**The volume per atom of Y4ZrHfO10 (Amm2) as a function of biaxial strain in the (100) plane: locating the target**

The question for Y4ZrHfO10 (Amm2) is at which biaxial strain in the (100) plane its volume per atom reaches 16.08 Å³, within 0.02 Å³. We are answering it with PBE calculations in VASP. For now, the set of settings we can run is limited to 0, +0.75, +1.5 and +2.25 %.

We started at 0 % and got 15.76 Å³. Our current value is too low, and stretching a crystal usually gives it more volume. That tells us which side to search, so the next setting was +1.5 %, giving 16.08 Å³. This is close enough to the target of 16.08 Å³, and we stop after two runs.